# The thickness of a film with (0001) faces at which ScInO3 (R-3) attains a given mean nearest-neighbour distance

For ScInO3 (R-3), the aim is a mean nearest-neighbour distance of 2.073 Å, within 0.001 Å, by adjusting the thickness of a film with (0001) faces. Each run is calculated with SevenNet-l3i5+D3(BJ) in SevenNet. Calculations are available only at 4.8, 9.7, 14.5 and 19.4 Å.

A first calculation at 4.8 Å gives 2.030 Å.

The value from the first run, made at an extreme setting, lies below the target. With the search thus confined to one side, 9.7 Å follows and gives 2.073 Å. This lies within the tolerance, and the search ends after two runs.